### Which of the crystals that contain platinum has the wanted mean nearest-neighbour distance

We look for a crystal among 12 crystals that contain platinum whose mean nearest-neighbour distance is 2.316 Å, to within 0.010 Å. Candidates are calculated one by one with SevenNet-l3i5 in SevenNet.

The table below gives the mean atomic mass of every candidate, which is known beforehand.

\begin{tabular}{lr}
\hline
candidate & mean atomic mass (u) \\
\hline
YGaPt (P-62m) & 117.9 \\
Ni4PtGe (P-6m2) & 83.7 \\
NiCu8Ag6Pt (Pm) & 88.1 \\
NiPtGe (I-4m2) & 108.8 \\
Ni2PdPtGe4 (Pm) & 88.7 \\
MnFe2Ni6Pt3 (Pmm2) & 92.0 \\
MnNi6Pt (Fm-3m) & 75.3 \\
Ni3PtSi4 (Pm) & 60.4 \\
Al2Co2Pt (I4/mmm) & 73.4 \\
Ti2NiPtSi2 (Pmn2\_1) & 67.6 \\
CuPt3 (Cu3Au type) & 162.2 \\
MnCo9Pt2 (P-3m1) & 81.3 \\
\hline
\end{tabular}

In earlier results for crystals that contain platinum, the mean nearest-neighbour distance was mostly larger when the mean atomic mass was higher. The next candidate is chosen with this in mind.

We start with Ni4PtGe. Its mean nearest-neighbour distance is 2.409 Å.

Since the result exceeds the target, the next choice is Ti2NiPtSi2, whose mean atomic mass of 67.6 u is lower. It yields 2.453 Å.

This did not go as the rule of thumb suggested: Ti2NiPtSi2 is further from the target. The mean atomic mass is only part of the picture, so we continue. Since the result exceeds the target, the next choice is Ni3PtSi4, whose mean atomic mass of 60.4 u is lower. It yields 2.310 Å.

The search therefore ends with this crystal.